Finding the biaxial strain in the (001) plane that gives NaBiBr2F2 (P4mm) a chosen band gap

At which biaxial strain in the (001) plane does the band gap of NaBiBr2F2 (P4mm) reach 2.00 eV within 0.02 eV? Determined by calculations with r2SCAN in VASP 6.6.1. Crystal structures relaxed with PBE before these calculations. Calculations can be run at -1, 0, +1 and +2 % and at no other settings.

First run at 0 % gives 1.90 eV. The value is too low, and the direction is not yet known. A second run at +2 % gives 2.08 eV.

By a straight line through the last two runs, the target lies at about +1.1 %. Run at +1 %, the nearest available: 2.00 eV. The search is complete after three runs, as this result lies within tolerance.

Runs in chronological order:

| strain (%) | band gap (eV) |
|---|---|
| 0 | 1.90 |
| 2 | 2.08 |
| 1 | 2.00 |